Which of the 10 crystals that contain tin has a volume per atom of 12.75 Å³, give or take 0.50 Å³? I checked one candidate at a time with PBEsol calculations in VASP. The mean atomic mass was already known for every candidate, as listed below.

| candidate | structure | mean atomic mass (u) |
|---|---|---|
| ZnCu2SnTe3S | P1 | 90.8 |
| Cd4SiSnO8 | C2/m | 51.7 |
| SnPbTeSe | P4/nmm | 133.1 |
| Hf2SnO6 | P-3m1 | 63.5 |
| Cd2Sn2TeSe2S | Pmm2 | 97.5 |
| SrCaNi8Sn4 | I422 | 76.6 |
| Sr4ZrHf2SnO12 | P2/m | 55.5 |
| SrSnO3 | R-3 | 50.9 |
| MnCoSn2 | P6/mmm | 87.8 |
| Fe6SiGeSn | P-6 | 61.6 |

Earlier results for crystals that contain tin show that those with a higher mean atomic mass mostly have a larger volume per atom as well, so I used that to guide the choice.

The first candidate was MnCoSn2, and its volume per atom came out as 17.14 Å³. With the result too high, SrCaNi8Sn4 came next because of its lower mean atomic mass (76.6 u). It gave 16.33 Å³. To bring the value down, I chose Fe6SiGeSn, with a lower mean atomic mass of 61.6 u, and it gave 12.62 Å³. Since this is within the tolerance, this crystal is the answer, found after three runs.